The aim is to find the pressure at which WPb2 (P6_222) has a mean nearest-neighbour distance of 2.9599 Å, to within 0.0005 Å. I use PET-OMAD-S in UPET 0.3.1. Available settings: 0, 0.5, 1 and 1.5 GPa. Calculations at other settings are not possible.

Starting at 0 GPa, I get 2.9663 Å. The value so far is too high. Since pressure usually brings the atoms closer together, I moved to 1 GPa, which gives 2.9602 Å. This meets the target within the tolerance, which ends the search after two runs.